At which strain along [001] under uniaxial stress does the band gap of SiO2 (Pna2_1) reach 5.485 eV, within 0.007 eV? This section answers the question with PBE calculations in VASP. Calculations are available only at -3, -1.5, 0, +1.5 and +3 %.

The first run, at 0 %, gives 5.610 eV. The value exceeds the target, but one run alone does not reveal the direction to go. A second run at -1.5 % gives 5.621 eV. The last step went in the wrong direction, so the next run is made on the other side, at +1.5 %. It gives 5.557 eV. The last step went in the right direction but not far enough, so the next run is made further on, at +3 %. It gives 5.487 eV. This satisfies the tolerance around the target 5.485 eV, and the search concludes after four runs.